**Selecting from crystals of space group R3m by longitudinal speed of sound**

This search goes through 14 crystals of space group R3m to find one with a longitudinal speed of sound of 6.7 km/s within 0.2 km/s. The calculations use SevenNet-l3i5+D3(BJ) in SevenNet 0.13.0, one crystal at a time.

For each candidate, the mean nearest-neighbour distance is already known from previous calculations. The values are:

```
candidate    mean nearest-neighbour distance (Å)
MgZnAlGa3O8                                1.958
ZnInTlO4                                   2.099
Li2AlGaGe2                                 2.572
Ga3In4As7                                  2.537
Al3In2P5                                   2.401
ScZnTlO4                                   2.065
Zn3Cd2Te5                                  2.688
Ti2Si3C5                                   1.914
ZnAlTlO4                                   1.972
Al2In3As3P2                                2.469
HfSiC2                                     1.973
Si4GeC5                                    1.891
Ga3In2As4N                                 2.349
MgScGaO4                                   1.976
```

The choice of candidates is guided by earlier results for crystals of space group R3m, in which a larger mean nearest-neighbour distance mostly came with a lower longitudinal speed of sound.

1. The first candidate is ZnAlTlO4, and its longitudinal speed of sound comes out as 5.4 km/s.
2. This is too low, so a crystal with a smaller mean nearest-neighbour distance is next: Si4GeC5, whose mean nearest-neighbour distance is 1.891 Å. It gives 10.0 km/s.
3. A straight line through the last two results places the target at a mean nearest-neighbour distance of about 1.949 Å. The closest remaining candidate is MgZnAlGa3O8 (1.958 Å), which gives 7.3 km/s.

The search ends here without a match. Based on the results so far and the rule that guided the search, the wanted crystal should have a mean nearest-neighbour distance between 1.958 Å and 1.972 Å, but none of the untried candidates falls in that range. The closest result came from MgZnAlGa3O8, at 7.3 km/s.